Selecting among crystals of four elements by maximum zone-centre phonon frequency without LO shift

Among 13 crystals of four elements, the one with a maximum zone-centre phonon frequency without LO shift of 287.4 cm⁻¹, within 30.0 cm⁻¹, was sought by calculating one candidate after another with PET-OMat-S in UPET. For each candidate, the volume per atom is already known from previous calculations and is shown below.

| candidate | structure | volume per atom (Å³) |
|---|---|---|
| MgTa2PbN4 | I-4m2 | 12.06 |
| ScNb2VO8 | C222 | 13.27 |
| LiY3Mg2Pd2 | R-3m | 23.95 |
| Ti2Al3RhRu4 | P4mm | 14.02 |
| GaIn2SbAs2 | Imm2 | 29.69 |
| LuScFe4O8 | C2/m | 12.36 |
| LaScAlN3 | I4mm | 13.40 |
| CsPbI2Cl | Pmmm | 45.75 |
| TaMn6Al3As3 | P-6m2 | 14.01 |
| ScHf2AgO6 | I-42m | 12.58 |
| Al4NiCu2Pt | Pmm2 | 13.37 |
| Mg2SiGeN4 | P2_1 | 11.44 |
| Pb4TeSe2S | Pmmm | 30.62 |

For crystals of four elements, previous results indicate that the maximum zone-centre phonon frequency without LO shift is mostly lower when the volume per atom is larger, and the search made use of this.

The first candidate is TaMn6Al3As3, whose maximum zone-centre phonon frequency without LO shift comes out as 433.9 cm⁻¹. To bring the value down, the search moves to a larger volume per atom and takes LiY3Mg2Pd2 (23.95 Å³), which gives 368.1 cm⁻¹. The value is too high, which points to a crystal with a larger volume per atom, and GaIn2SbAs2, whose volume per atom is 29.69 Å³, yields 230.8 cm⁻¹. No untried candidate lies in the range where the search now points. The results so far, read together with the guiding rule, indicate a volume per atom between 23.95 Å³ and 29.69 Å³ for the wanted crystal, and every candidate not yet computed lies outside it. The search therefore concludes here, with GaIn2SbAs2 at 230.8 cm⁻¹ as the closest result.